The question addressed here is what strain along [0001] under uniaxial stress gives Ta2CN (P-6m2) a volume per atom of 11.41 Å³, allowing a deviation of 0.02 Å³. It is answered by calculations with PBE in VASP. Results can be obtained at -1.2, 0, +1.2 and +2.4 %, but not at intermediate or further settings.

At 0 %, the initial calculation yields 11.26 Å³. So far the value is too low. It is known that stretching a crystal usually gives it more volume. The search therefore continues with +2.4 %, and the result is 11.44 Å³.

The target lies between the results at 0 % and +2.4 %, so the next run is at +1.2 %, which gives 11.35 Å³. The search ends without a setting that satisfies the tolerance. The target, 11.41 Å³, falls between the results for the adjacent settings +1.2 % and +2.4 %. Of these, +2.4 % comes closest, giving 11.44 Å³. Interpolating linearly, the target would be reached at approximately +2.0 %.